Which biaxial strain in the (001) plane gives NbVO4 (I4_1md) an in-plane stress of −7.7 GPa, within 0.8 GPa? Each run is a PBEsol calculation in VASP. Calculations can be done at -2, -1, +1 and +2 % only.

The first run, at −1 %, gives −4.0 GPa. Current value: too high. It is known that more stretching needs more tensile stress. This points to −2 % as the next setting, and it gives −8.0 GPa. That lies close enough to the target of −7.7 GPa, and the search stops here after two runs. Interpolated, the setting for exactly −7.7 GPa is about −1.93 %.